Setting the band gap of RbI (rock salt) by pressure

Target: a band gap of 6.222 eV for RbI (rock salt), to within 0.020 eV, by varying the pressure. Calculations were done with G0W0@PBE in ABINIT. Relaxation of the structures had been done with r2SCAN ahead of these runs. We can carry out calculations at 0, 1.5, 3 and 4.5 GPa, and at no other settings.

Starting at 0 GPa, we obtain 5.935 eV. Starting from an extreme setting gave a value below the target. That leaves only the settings on one side, and 3 GPa comes next, at 6.214 eV. That falls within the tolerance, which ends the search after two runs.